A target band gap among crystals of 5 elements

Calculations with PBE in VASP 6.6.1 are made one candidate at a time, to find which of 11 crystals of 5 elements has a band gap of 0.519 eV, within 0.100 eV. Each candidate's mean nearest-neighbour distance has been calculated before, and the values are listed below.

| candidate | mean nearest-neighbour distance (Å) |
|---|---|
| Ga6SbAs3PN (Cm) | 2.327 |
| KSrNbWO6 (F-43m) | 2.160 |
| HfSiGe2N4O2 (P1) | 1.768 |
| BaSrHfTiO6 (I-4) | 2.165 |
| Zn3CdTe2SeS (Pmm2) | 2.520 |
| YMn6Si3Ge2Sn (P-6m2) | 2.542 |
| Mg3Zn2CdSe3S3 (Cm) | 2.465 |
| KYTaAlO6 (P4mm) | 2.072 |
| CaZrNbPbO6 (F-43m) | 2.200 |
| KMg3ZnAsO3 (Amm2) | 2.122 |
| SrCaCrBiSe6 (F-43m) | 2.729 |

Earlier results for crystals of 5 elements show that those with a larger mean nearest-neighbour distance mostly have a smaller band gap, which helps guide the choice. The search starts with HfSiGe2N4O2, which gives 2.867 eV. Since the value is above the target, Mg3Zn2CdSe3S3 follows, its mean nearest-neighbour distance of 2.465 Å being larger. It returns 1.653 eV. Too high, then. Next is YMn6Si3Ge2Sn, whose mean nearest-neighbour distance of 2.542 Å is larger, and it yields 0.000 eV. By a linear estimate from the last two results, the target lies near a mean nearest-neighbour distance of 2.518 Å. The closest remaining candidate is Zn3CdTe2SeS, at 2.520 Å, which yields 0.684 eV. After four runs, the search ends without a match. Judging by the results so far and the rule that steered the search, the crystal being sought should have a mean nearest-neighbour distance between 2.520 Å and 2.542 Å, yet none of the untried candidates falls in that range. The nearest result came from Zn3CdTe2SeS, at 0.684 eV.